To find the biaxial strain in the (110) plane at which the Fermi velocity of Ta (bcc) comes to 5.47 ×10⁵ m/s within 0.02 ×10⁵ m/s, we ran LDA calculations in Quantum ESPRESSO. Before these calculations, all structures had already been relaxed with r2SCAN. Only the settings 0, +1.5, +3 and +4.5 % were available for the runs.

Starting at 0 %, we obtained 5.88 ×10⁵ m/s.

After the first run at the end of the range gave too high a value, the only settings left were on one side of it. We ran +1.5 % next. The result was 5.73 ×10⁵ m/s.

A straight line through the last two runs reached the target at about +4.1 %. The nearest available setting was +4.5 %, which gave 5.42 ×10⁵ m/s.

With the target between the runs at +1.5 % and +4.5 %, we chose +3 % from the range between them. The result was 5.50 ×10⁵ m/s.

We found no setting that hit 5.47 ×10⁵ m/s within the tolerance. The neighbouring settings +3 % and +4.5 % fell on either side of it, and the closer result came from +3 %, at 5.50 ×10⁵ m/s. A straight line through both results crossed the target near +3.6 %.

All runs described above are listed below in the order in which they were made.

```
strain (%)  mean Fermi velocity (×10⁵ m/s)
0                                     5.88
1.5                                   5.73
4.5                                   5.42
3                                     5.50
```